# Finding the biaxial strain in the (0001) plane at which SiP2O7 (P6_3/m) reaches a given maximum zone-centre phonon frequency without LO shift

For SiP2O7 (P6_3/m), a maximum zone-centre phonon frequency without LO shift of 1257.44 cm⁻¹ is wanted, with a tolerance of 0.40 cm⁻¹. The biaxial strain in the (0001) plane is changed from run to run, and the maximum zone-centre phonon frequency without LO shift is calculated each time with PBEsol in VASP. The choice of settings is limited, since a run can be set up only at -2, -1, 0, +1 and +2 %.

The first run is made at 0 %, and a value of 1260.05 cm⁻¹ is obtained.

The result is too high, but with only one run it is not known which way the setting should be changed. A second run is therefore made at -1 %, and 1261.48 cm⁻¹ is obtained.

A linear estimate from the last two runs puts the target at about +1.8 %. Since the nearest setting that can be used is +2 %, the next run is made there. It gives 1255.41 cm⁻¹.

From the last two runs, a straight line gives about +1.0 % for the target. The closest available setting, +1 %, is chosen, and 1257.60 cm⁻¹ is found.

The required accuracy has been reached, and the search is finished with four runs.

In the following table, the runs are shown in the sequence in which they were made.

```
strain (%)  max. phonon at Γ, no LO shift (cm⁻¹)
0                                        1260.05
-1                                       1261.48
2                                        1255.41
1                                        1257.60
```